### The ionisation energy of GaP (zinc blende) as a function of thickness of a film with (110) faces

At which thickness of a film with (110) faces does the ionisation energy of GaP (zinc blende) reach 5.772 eV, within 0.003 eV? We answered this with calculations using HSE06@PBE in GPAW. The crystal structures had been relaxed beforehand with PBE. The available runs are restricted to 5.8, 7.8, 9.7 and 11.7 Å, and intermediate settings were not computed.

We started at 5.8 Å, which gives 5.851 eV. With the first run at an extreme setting giving too high a value, there was only one way to go, and 9.7 Å was run next, giving 5.771 eV. This is within the tolerance, which ends the search after two runs.